We look for a longitudinal speed of sound of 3.387 km/s, within 0.100 km/s, among 11 crystals that contain magnesium. One crystal is calculated at a time. The method is MACE-MPA-0, and the program is MACE.

For every candidate, the mean atomic mass is already available. The list follows.

\begin{tabular}{lr}
\hline
candidate & mean atomic mass (u) \\
\hline
MgMn2CdO4 (Pm) & 38.8 \\
Mg2Cd2SeS3 (P3m1) & 56.1 \\
MgZrTa2O8 (P2) & 50.5 \\
LaMg2SbO6 (R-3) & 40.5 \\
BaMg2Bi2 (P-3m1) & 120.8 \\
Mg2Zn2CdS5 (Imm2) & 45.2 \\
MgMnSO (Cm) & 31.8 \\
Mg5SeS4 (Cm) & 32.9 \\
Mg3Al2SnO8 (Cm) & 26.7 \\
Mg2Co3Pd3C2 (P-4m2) & 56.9 \\
Mg2HfSiO6 (Cc) & 35.1 \\
\hline
\end{tabular}

Candidates are chosen with one trend in mind. In earlier results for crystals that contain magnesium, those with a higher mean atomic mass mostly show a lower longitudinal speed of sound.

The first crystal tried is MgMnSO, with a longitudinal speed of sound of 6.009 km/s. The value exceeds the target. The search moves to a higher mean atomic mass. Mg2Co3Pd3C2 has 56.9 u and gives 5.256 km/s. A linear estimate from the last two results points to a mean atomic mass near 119.2 u. The closest remaining candidate is BaMg2Bi2 (120.8 u). Its result is 3.236 km/s. The search ends here without a match. Based on the results so far and the rule that guided the search, the wanted crystal should have a mean atomic mass between 56.9 u and 120.8 u. None of the untried candidates falls in that range. The closest result was that of BaMg2Bi2, at 3.236 km/s.